**The pressure at which MgZnAl4O8 (F-43m) reaches a desired band gap**

This search asks which pressure gives MgZnAl4O8 (F-43m) a band gap of 6.399 eV, to within 0.040 eV. Each step is an HSE06@PBE calculation in GPAW 26.7.0. Before these calculations, PBE relaxes the crystal structures. We can compute the crystal only at 0, 5, 10 and 20 GPa.

The first run, at 0 GPa, gives 6.138 eV.

No setting lies past the first one, and that first run gives a value that is too low. The search therefore turns to the remaining side and tries 5 GPa, which produces 6.378 eV.

This result lies close enough to the target of 6.399 eV, and the search ends after two runs.